The question was which of 8 crystals of space group Fmm2 would reach a Debye temperature of 395.39 K, to within 10.00 K. To answer it, the Debye temperature was calculated for one candidate after another with PET-OMat-S, using UPET 0.3.1.

The table below lists the volume per atom of each candidate, taken from earlier calculations.

\begin{tabular}{lr}
\hline
candidate & volume per atom (Å³) \\
\hline
TiTa3Si2 & 16.0 \\
ZrTa3Si2 & 16.9 \\
TaW3Mo & 16.4 \\
Al6Ag2As3PTe4 & 26.9 \\
Co2Sn3Pb & 19.3 \\
MnFe2NiB2 & 9.1 \\
HfTa3Si2 & 16.7 \\
Fe3NiB2 & 9.0 \\
\hline
\end{tabular}

Earlier results for crystals of space group Fmm2 showed that those with a larger volume per atom mostly had a lower Debye temperature, and this was used to guide the choice of candidates.

The first candidate was TaW3Mo, with a calculated Debye temperature of 338.39 K. Because the result was too low, the search turned to a smaller volume per atom. TiTa3Si2, with a volume per atom of 16.0 Å³, gave 402.22 K. This met the target: TiTa3Si2 gave 402.22 K, and two runs had been needed in total.